So, for MgZn2O3 (P3m1), we're looking for the strain along [0001] under uniaxial stress where the volume per atom comes out at 12.443 Å³, within 0.006 Å³. Each run is a SevenNet-0 calculation in SevenNet. Our options for the calculation are 0, +0.5, +1 and +1.5 %. Any answer has to be one of these.

The first run, at 0 %, gives 12.372 Å³. So far the result is too low. We know that stretching a crystal usually gives it more volume. That points us to +0.5 %, which comes out at 12.400 Å³. Drawing a straight line through these two points, the target falls at roughly +1.27 %. We go to +1.5 %, the closest setting we can use, and get 12.458 Å³. With the target somewhere between +0.5 % and +1.5 %, we pick +1 % between them, and the result is 12.429 Å³. Between +1 % and +1.5 % the result crosses 12.443 Å³, but those are neighbouring settings and neither lands within the tolerance. We stop here. The best we have is +1 %, giving 12.429 Å³, and a linear estimate puts the crossing at about +1.24 %.

Below is every run from the steps above, kept in the order they happened.

```
strain (%)  volume per atom (Å³)
0                         12.372
0.5                       12.400
1.5                       12.458
1                         12.429
```